Calculations with PBE in Quantum ESPRESSO were used to find the strain along [0001] under uniaxial stress that brought the volume per atom of ZnCdSn2O6 (R3) to 12.70 Å³, within 0.02 Å³. Runs were possible only at 0, +1.2, +2.4 and +3.6 %.

Run 1 was made at +2.4 % and gave 12.88 Å³. Since the value was too high and stretching a crystal usually gives it more volume, the setting was moved to 0 %. That run gave 12.69 Å³. The search ended here, since the result was inside the tolerance. Total: two runs.